Finding the pressure that gives Ba2SrTi3O9 (Cmmm) a chosen lattice parameter b

Using r2SCAN in VASP, we search for the pressure at which the lattice parameter b of Ba2SrTi3O9 (Cmmm) equals 16.43 Å, give or take 0.02 Å. Calculations are available only at 0, 4, 8, 12 and 16 GPa, so the answer has to be one of these settings.

Starting at 0 GPa, we find 16.84 Å. Because pressure usually shortens the lattice parameters and the current value is too high, the search moves to 8 GPa. The result there is 16.61 Å. A straight line through the last two runs reaches the target at about 14.3 GPa. The nearest available setting is 16 GPa, which gives 16.42 Å. That is close enough to 16.43 Å, and the search stops after three runs.